The goal is to find, among 14 crystals that contain ruthenium, a crystal whose density is 11.8 g/cm³ to within 0.2 g/cm³. The density was computed with LDA in VASP 6.6.1, candidate by candidate. The mean atomic mass is already known for every candidate:

| candidate | structure | mean atomic mass (u) |
|---|---|---|
| Ru2Bi2O7 | Fd-3m | 66.6 |
| NiRu | C2/m | 79.9 |
| Sr2HfRuO6 | I4/m | 55.1 |
| AlRu | P2_13 | 64.0 |
| Ru4SiGe | P4/mmm | 84.2 |
| CoRu5 | P-6m2 | 94.0 |
| IrRuWMo | Pmmm | 143.3 |
| Ba2NbRuO6 | P4/mmm | 56.5 |
| TaCuRu2 | Heusler | 111.7 |
| NiRu2 | Immm | 86.9 |
| Sr2CaRu3O9 | Cmmm | 44.2 |
| La2RuBiO6 | Fm-3m | 68.4 |
| Ru2SnPbO6 | P4/mmm | 62.4 |
| Ir3RuSi3Ge | R3 | 104.3 |

The earlier results for crystals that contain ruthenium point to a trend: a higher mean atomic mass mostly goes along with a higher density. That's what guides the choice here. The first candidate is Ir3RuSi3Ge, and its density comes out at 13.0 g/cm³. That's too high, so next is a crystal with a lower mean atomic mass: NiRu2, at 86.9 u. It gives 11.8 g/cm³. It's within the tolerance, so this is the one. Total: two runs.